Among 9 chlorine-doped crystals, we calculate the substitution energy of one candidate at a time with PBEsol in VASP 6.6.1, looking for one within 0.070 eV of 2.356 eV.

Previous calculations provide a starting point: the change in volume per atom of each candidate, shown here.

| candidate | crystal structure | defect | change in volume (%) |
|---|---|---|---|
| Cu2S | I4_1/amd | Cl-doped, +0.75% biaxial strain in the (001) plane, cell of 24 atoms | 0.6 |
| NiTeSe | P3m1 | Cl-doped, cell of 27 atoms | -0.7 |
| Zn4Be2Se3S3 | Cm | Cl-doped, cell of 36 atoms | 1.0 |
| Zn3CdTeS3 | P3m1 | Cl-doped, cell of 32 atoms | 0.3 |
| LaTe | rock salt | Cl-doped, cell of 32 atoms | -1.5 |
| CdPbTe2 | R-3m | Cl-doped, cell of 28 atoms | 0.2 |
| MgZnCdTe3 | P6_3mc | Cl-doped, cell of 36 atoms | 0.7 |
| CrCuS2 | R3m | Cl-doped, cell of 28 atoms | -0.3 |
| Ga3InCd2O8 | R-3m | Cl-doped, cell of 28 atoms | 4.9 |

Earlier results for chlorine-doped crystals offer a useful guide: those with a larger change in volume per atom mostly have a higher substitution energy as well. First up is Cl-doped CdPbTe2, and its substitution energy is -0.948 eV. The value lies below the target. A crystal with a larger change in volume per atom should help, so Cl-doped Ga3InCd2O8 (4.9 %) is next, giving 2.320 eV. This crystal fits the target of 2.356 eV, and the search ends here.